The task for MgCdS2 (R3m) is to find the biaxial strain in the (10-10) plane that brings its mean nearest-neighbour distance to 2.4836 Å, within 0.0020 Å, using PBEsol calculations in VASP. Available settings for the runs: -3, -1.5, 0, +1.5 and +3 %, and no others.

Starting point +3 % yields 2.4882 Å. Current result is too high, and stretching a crystal usually moves its atoms apart. That points to +1.5 %, which comes out at 2.4775 Å. No setting meets the tolerance. +1.5 % and +3 % are neighbours and bracket 2.4836 Å, yet both miss. The nearer one is +3 %, with 2.4882 Å. Linear interpolation puts the target at roughly +2.4 %.